**Search over biaxial strain in the (010) plane for a target density of MnFeCo2Ni4 (Pmm2)**

For MnFeCo2Ni4 (Pmm2), the question was at which biaxial strain in the (010) plane its density would equal 8.567 g/cm³, within 0.005 g/cm³. It was answered with MEAM calculations run in LAMMPS. The settings open to the runs were limited to -0.5, 0, +0.5 and +1 %.

At 0 %, the first result was 8.532 g/cm³.

The last value was too low. The next setting, −0.5 %, was taken from the side indicated by the fact that stretching a crystal usually lowers its density, and the run gave 8.565 g/cm³. The result matched the target of 8.567 g/cm³ within the tolerance, and no further runs were made.